Here I determine, with PET-MAD-S 1.6 calculations in UPET, the biaxial strain in the (0001) plane at which WMoN2 (P6_3/mmc) has a strain normal to the plane of -0.52 % within 0.10 %. Runs were possible only at -1.6, -0.8, +0.8 and +1.6 %, so the answer is limited to these settings.

My first run is at -1.6 % and yields 0.93 %. The value so far is too high. Since a crystal that is stretched in a plane usually gets thinner across it, I moved to -0.8 %, which gave 0.47 %. A linear estimate gives about +0.92 %. The nearest setting to that is +0.8 %, where the result is -0.50 %. This result is within the tolerance, which ends the search after three runs.

All runs mentioned so far are summarized below, in the order they were done.

| strain (%) | normal strain (%) |
|---|---|
| -1.6 | 0.93 |
| -0.8 | 0.47 |
| 0.8 | -0.50 |